Si2Ge3Sn (P3m1): finding the biaxial strain in the (0001) plane that gives the wanted volume per atom

Here we look for a biaxial strain in the (0001) plane that brings the volume per atom of Si2Ge3Sn (P3m1) to 23.73 Å³. The tolerance is 0.03 Å³. The runs use r2SCAN+rVV10 in VASP 6.6.1. The calculations can be done at -0.5, 0, +0.5 and +1 %. No other settings are available.

First run: at +1 %, we get 23.93 Å³.

The last value was too high. Since stretching a crystal usually gives it more volume, the right move is toward +0.5 %. The result there is 23.74 Å³.

Good, that is within the tolerance. No more runs are needed.